**Biaxial strain in the (001) plane needed for a chosen volume per atom in LiFeP2O7 (P2_1)**

For LiFeP2O7 (P2_1), I need the biaxial strain in the (001) plane that brings the volume per atom to 12.359 Å³, within 0.050 Å³. The runs use PBEsol in VASP. My choice is limited to -3, -1.5, 0, +1.5 and +3 %.

First run, at 0 %: 11.842 Å³. I need to correct a value that is too low. Given that stretching a crystal usually gives it more volume, the setting to try is +1.5 %. It yields 12.092 Å³. The last two points, joined by a straight line, put the target near +3.1 %. Closest available: +3 %. It gives 12.334 Å³. That meets the target of 12.359 Å³, and I end the search.